# Tuning the mean nearest-neighbour distance of Zr4HfO10 (Immm) through the pressure

The question here is which pressure brings the mean nearest-neighbour distance of Zr4HfO10 (Immm) to 2.1538 Å within 0.0020 Å, and we address it with PET-OMAD-S in UPET 0.3.1. Only the settings 0, 3, 6 and 12 GPa were available for the calculations, and any answer must be drawn from them.

At 0 GPa, the initial run gives 2.1843 Å.

The value so far was too high. Because pressure usually brings the atoms closer together, the next run used 3 GPa, which gave 2.1760 Å.

From the last two runs, a linear estimate puts the target at roughly 11.0 GPa. At 12 GPa, the closest setting available, the result is 2.1537 Å.

This lies within the tolerance, so the search ends here.

Taken together, the runs form the sequence shown in the table below, from first to last.

```
pressure (GPa)	mean nearest-neighbour distance (Å)
0	2.1843
3	2.1760
12	2.1537
```